Which crystal, of 9 films that contain indium, reaches an ionisation energy of 5.96 eV, within 0.05 eV? Candidates are calculated singly with PBE+D3 in CP2K. Atomic positions and cells were first relaxed with PBE.

Below is the band gap for each candidate, as found in earlier calculations.

| candidate | crystal structure | film | band gap (eV) |
|---|---|---|---|
| GaIn4As3P2(100) | Imm2 | 8.5 Å | 0.899 |
| AlGaInN3(11-20) | P3m1 | 4.9 Å | 0.748 |
| AlInS3(10-10) | R-3 | 5.5 Å | 1.719 |
| GaInSb2(11-20) | R3m | 6.8 Å | 0.192 |
| InCuSe2(110) | I-42d | 4.2 Å | 1.191 |
| Al2Ga2InSb5(100) | Imm2 | 4.5 Å | 1.180 |
| In2S3(10-11) | R-3c | 5.5 Å | 1.332 |
| GaInAsN(11-20) | R3m | 5.6 Å | 0.168 |
| Ga2In2AsP3(11-20) | R3m | 8.2 Å | 1.319 |

The choice is guided by earlier results for films that contain indium: where the band gap is larger, the ionisation energy is mostly higher as well. The search starts with Ga2In2AsP3(11-20), which gives 5.24 eV. The last result is too low. A larger band gap points to AlInS3(10-10) (1.719 eV), which gives 6.38 eV. The result exceeds the target, so a crystal with a smaller band gap follows. In2S3(10-11), with 1.332 eV, gives 5.98 eV. This is the crystal that was looked for, so the search ends.